**Dependence of the volume per atom of CaBAs (C2/m) on biaxial strain in the (001) plane**

The task is to locate the biaxial strain in the (001) plane for which the volume per atom of CaBAs (C2/m) equals 20.19 Å³, with a tolerance of 0.04 Å³. All runs use PBEsol in GPAW. Calculations are available only at -3.6, -2.4, -1.2 and 0 %, so the question can be answered only for these settings.

Starting at 0 %, the calculation returns 20.55 Å³. Given that stretching a crystal usually gives it more volume, and that the present value is too high, the setting -1.2 % follows. Its result is 20.29 Å³.

The direction of the last step was correct, but the target was not reached. Continuing to -2.4 % gives 20.07 Å³. The target 20.19 Å³ falls between the results for -2.4 % and -1.2 %, which are adjacent settings. Both miss the tolerance. Closest: -1.2 %, at 20.29 Å³. A straight line between the two results crosses the target near -1.7 %.